# Data on SrBiO3 (P2_1/c): density versus biaxial strain in the (001) plane

The search described below seeks the biaxial strain in the (001) plane at which SrBiO3 (P2_1/c) has a density of 7.42 g/cm³, within 0.02 g/cm³, with every run done with PBEsol in VASP. Runs are available at 0, +1.5, +3 and +4.5 % and at no other settings, which means the setting in question can only be one of these.

Starting at +4.5 %, the calculation gives 7.01 g/cm³. It is known that stretching a crystal usually lowers its density. With the current value too low, this pointed the search toward +3 %, and the run there gave 7.15 g/cm³. A linear estimate from the last two results places the target near +0.1 %. The closest setting available is 0 %, where the value is 7.43 g/cm³. Since the value is within the tolerance, the search ends at this run, having used three runs in total.

Each run mentioned above appears in the table that follows, listed in the sequence in which it was made.

| strain (%) | density (g/cm³) |
|---|---|
| 4.5 | 7.01 |
| 3 | 7.15 |
| 0 | 7.43 |